**A crystal with the wanted longitudinal speed of sound among crystals of space group P6_3mc**

The task is to find, among 10 crystals of space group P6_3mc, one whose longitudinal speed of sound is 4.66 km/s, within 0.20 km/s. I calculate candidates one by one with SevenNet-0 in SevenNet.

For each candidate, the mean atomic mass is already known. The table gives it.

| candidate | mean atomic mass (u) |
|---|---|
| MgAuSn | 113 |
| TiSiC2 | 25 |
| ScNbInC | 66 |
| NbMnFe4 | 62 |
| MnZn4S5 | 48 |
| CaInAsO | 61 |
| NbSiC2 | 36 |
| ZrSiC2 | 36 |
| ZrHfMn4 | 82 |
| ZrSi2C3 | 31 |

For crystals of space group P6_3mc, earlier results show the longitudinal speed of sound mostly falling as the mean atomic mass rises. I use this to pick the next candidate.

The first candidate is ZrSi2C3, with a longitudinal speed of sound of 8.31 km/s.

Too high, so I move to a higher mean atomic mass. ScNbInC has 66 u and comes out at 5.19 km/s.

The value is too high. Next is ZrHfMn4, with a higher mean atomic mass of 82 u, and it gives 4.59 km/s.

That is within the tolerance, so this is the crystal the search was for.